Search for a target maximum zone-centre phonon frequency without LO shift among crystals that contain copper

To identify which of 10 crystals that contain copper has a maximum zone-centre phonon frequency without LO shift of 227.75 cm⁻¹ within 5.00 cm⁻¹, we compute the maximum zone-centre phonon frequency without LO shift of individual candidates sequentially with PW91 in SIESTA.

The following table gives the bulk modulus of the candidates, taken from previous calculations.

```
candidate,structure,bulk modulus (GPa)
Cu3Pd,Cu3Au type,159.93
CuAg5Sn2,Pmm2,84.57
Na3CuBr4,P-43m,22.11
Ta2Cu,P4/mmm,175.48
CuPd,CsCl type,154.76
NiCu3,Cu3Au type,160.58
ZrCu,CsCl type,127.05
Al2CuAg,Imm2,101.89
Na3CuCl4,P-43m,25.96
Na3CuI4,P-43m,18.23
```

Among crystals that contain copper, previous calculations indicate that a higher bulk modulus generally accompanies a higher maximum zone-centre phonon frequency without LO shift, and the selection is made accordingly.

Calculation of the maximum zone-centre phonon frequency without LO shift of CuPd, the first candidate, gives 207.28 cm⁻¹.

The value lies below the target. The next candidate, NiCu3, has a higher bulk modulus of 160.58 GPa and gives 284.57 cm⁻¹.

The result being too high, the search proceeds to Cu3Pd, whose bulk modulus of 159.93 GPa is lower. It returns 240.16 cm⁻¹.

After three runs, no crystal satisfying the criterion was identified. The closest result is 240.16 cm⁻¹ for Cu3Pd. According to the guiding rule and the data collected, the sought crystal should exhibit a bulk modulus between 154.76 GPa and 159.93 GPa, and none of the candidates not yet examined lies there.